# The band gap of GaBN2 (P-62m) as a function of pressure

The search concerns GaBN2 (P-62m) and asks which pressure brings its band gap to 2.24 eV, within 0.01 eV. The answer is obtained from rev-vdW-DF2 calculations in VASP 6.6.1. Calculations are available only at 0, 0.5, 1 and 2 GPa.

The first run, at 2 GPa, gives 2.05 eV. A value that is too low at the very edge of the range leaves only one direction open. Accordingly, 1 GPa is tried next, with a result of 2.18 eV. On a linear estimate from the last two points, the target would be met at about 0.54 GPa. A run at 0.5 GPa, the nearest setting available, gives 2.25 eV. This result, 2.25 eV at 0.5 GPa, lies within the tolerance, and the search is concluded after three runs.